This search goes through 15 crystals that contain silicon to find one with a density of 3.3 g/cm³, within 0.2 g/cm³. The density is calculated for one candidate at a time, using PBE in the unnamed code.

Known mean atomic mass of the candidates:

| candidate | mean atomic mass (u) |
|---|---|
| IrSi4Ge2 (P-3m1) | 64.26 |
| MnSi (P4/mmm) | 41.51 |
| Si2N (Immm) | 23.39 |
| ZrSi2 (cubic Laves) | 49.13 |
| SiC (R-3m) | 20.05 |
| SiGe3 (P-62m) | 61.49 |
| Si2Sn3 (P-6m2) | 82.46 |
| VCuSi3 (cubic perovskite) | 39.75 |
| SiS3 (Fm-3m) | 31.07 |
| SrSiSn (P4/nmm) | 78.14 |
| Li2Si3 (P-3m1) | 19.63 |
| Si3Cl (Fm-3m) | 29.93 |
| Si2O (Imma) | 24.06 |
| Si3Bi2Te2 (P4mm) | 108.20 |
| WSi2 (Cmmm) | 80.00 |

To choose among the candidates, we lean on earlier results for crystals that contain silicon. In those, a higher mean atomic mass mostly came with a higher density.

Starting with MnSi, we get 6.0 g/cm³.

Too high, so the next candidate should have a lower mean atomic mass. We take Li2Si3 (19.63 u) and get 2.3 g/cm³.

Drawing a straight line through the last two points, the target should be near a mean atomic mass of 25.54 u. We take Si2O (24.06 u), the nearest one left, and get 2.1 g/cm³.

Si2O does not follow the rule of thumb: its result moved away from the target. So the mean atomic mass is not everything, and we continue. Since that falls short, we go for a higher mean atomic mass. VCuSi3, with a mean atomic mass of 39.75 u, gives 3.7 g/cm³.

A linear estimate based on the last two results lands at a mean atomic mass of about 35.83 u. The nearest remaining candidate, SiS3 (31.07 u), gives 3.3 g/cm³.

This crystal meets the target of 3.3 g/cm³ within the tolerance, and the search ends.